Among 12 crystals of space group Pm, which one has a band gap of 1.44 eV, within 0.20 eV? We calculate the band gap one candidate at a time with r2SCANh in VASP 6.6.1. Before any of this, the structures had been relaxed with a different method, PBEsol.

We already know the mean atomic mass of all the candidates:

| candidate | mean atomic mass (u) |
|---|---|
| ScAlGaInN4 | 39 |
| Mg8Cd2TeSeS8 | 44 |
| SbAs3 | 87 |
| SiGe6Sn | 73 |
| ScAlIn2N4 | 45 |
| Pb2SeSO6 | 62 |
| NbVO5 | 32 |
| Mg5Cd2Hg3TeSeS8 | 71 |
| Mg6Cd2Hg2TeSeS8 | 62 |
| ScAlGa2N4 | 33 |
| Mg3Zn4CdO8 | 36 |
| BaSrTi2O6 | 42 |

We lean on earlier results for crystals of space group Pm here, which show that those with a higher mean atomic mass mostly have a smaller band gap. First up is ScAlIn2N4, which gives 2.27 eV. The result is too high, so a crystal with a higher mean atomic mass comes next: Pb2SeSO6, with a mean atomic mass of 62 u. It gives 4.13 eV. For Pb2SeSO6 the rule of thumb fails, and the result drifts away from the target. So the mean atomic mass isn't everything, and we carry on. We're above the target, so we pick SbAs3, whose mean atomic mass of 87 u is higher. That gives 0.00 eV. The linear estimate from the last two results is a mean atomic mass of about 78 u. Of those left, SiGe6Sn is nearest, with 73 u, and it comes out at 0.19 eV. The value is too low. The next choice is therefore Mg5Cd2Hg3TeSeS8, which has a lower mean atomic mass of 71 u, and its result is 1.33 eV. So this is the crystal we were looking for.